The question was what share of O replaced by Se brings the lattice parameter a of Li2O (antifluorite) to 5.91 Å, give or take 0.07 Å. I searched for the answer with PBEsol in Quantum ESPRESSO. Of all the settings, only 0, 25, 75 and 100 % are open to me for runs.

I started at 75 % and got 5.63 Å.
This was too low. To see which way the value moves, I ran 0 % as well and got 4.58 Å.
A linear estimate from the two latest runs gives about 95 %. The nearest available setting is 100 %, and there the result was 5.95 Å.
This meets the target of 5.91 Å within the tolerance, and I ended the search after three runs.

For reference, this table lists every run from above in the order it was made.

```
share replaced (%)  a (Å)
75                   5.63
0                    4.58
100                  5.95
```